The mean nearest-neighbour distance of AlN (rock salt) is to reach 2.010 Å, within 0.001 Å, by choice of the thickness of a film with (001) faces. Runs use MACE-MPA-0 in MACE. The settings open to calculation are 6.1, 10.1, 14.2 and 18.2 Å, and no others.

First run at 6.1 Å: 2.002 Å. Run one, at the limit of the range, gave too low a value, which leaves the settings on one side. Of these, 14.2 Å is next and yields 2.007 Å. Going further, to 18.2 Å, gives 2.010 Å. The result is within the tolerance, and the search stops.